# Finding the biaxial strain in the (0001) plane that gives AlInO3 (R3c) a chosen minimum direct gap

Our task is to find the biaxial strain in the (0001) plane that brings the minimum direct gap of AlInO3 (R3c) to 4.36 eV, within 0.01 eV. Each trial is a calculation with PBE0@PBE, run in GPAW. These results rest on structures relaxed with PBE, which is another method than the one used here. Only a fixed set of settings can be run: 0, +0.5, +1 and +1.5 %.

The search begins at +1 %, and this run gives 4.42 eV. The result is too high, but one point alone does not show the direction. A second run at +0.5 % gives 4.48 eV. A linear estimate from the last two runs puts the target at about +1.50 %. The closest setting we can use is +1.5 %, and it gives 4.36 eV. That is close enough to 4.36 eV, and we can stop here.